Candidates are taken from 11 crystals of space group P3m1 and calculated one by one with VASP at the r2SCAN level, until one has an effective hole mass within 0.020 mₑ of 0.354 mₑ. Table: minimum direct gap per candidate, from earlier calculations.

```
candidate   minimum direct gap (eV)
CaHfS3                          1.6
B3AsPN                          0.4
ZnTe                            1.8
Zn2BeS3                         3.4
Si11Ge                          1.2
Zn2CdS3                         1.9
MgPbSeS                         2.0
Cd5Hg3SeS7                      0.4
BaTiO3                          2.4
AlGa3In4N8                      0.3
MgCd2Hg3S6                      0.6
```

Trend used for selection, valid for crystals of space group P3m1: a larger minimum direct gap usually goes with a larger effective hole mass, according to earlier results. The search starts with Zn2BeS3, which gives 0.463 mₑ. The value is too high. BaTiO3, whose minimum direct gap is smaller at 2.4 eV, is calculated next and gives 3.435 mₑ. BaTiO3 does not follow the rule of thumb: its result lies further from the target. Minimum direct gap alone does not determine the outcome. Since the value is above the target, AlGa3In4N8 is chosen for its smaller minimum direct gap (0.3 eV). Result: 0.347 mₑ. With 0.347 mₑ, AlGa3In4N8 meets the target of 0.354 mₑ after three runs.